This part of the data set asks at which biaxial strain in the (100) plane the mean nearest-neighbour distance of Si5Ge (C2/m) reaches 2.3749 Å, within 0.0010 Å. The answer comes from calculations with PBEsol in VASP 6.6.1. The settings covered by the runs are 0, +1.2, +2.4 and +3.6 %. No other settings can be checked with this data.

The first run, at 0 %, gives 2.3562 Å. We know that stretching a crystal usually moves its atoms apart. With the value so far too low, the next run is placed at +1.2 %. It gives 2.3666 Å. Drawing a straight line through the last two results puts the target near +2.2 %. The closest setting that can be used is +2.4 %, and it gives 2.3755 Å. Since this falls within the tolerance, the search is complete.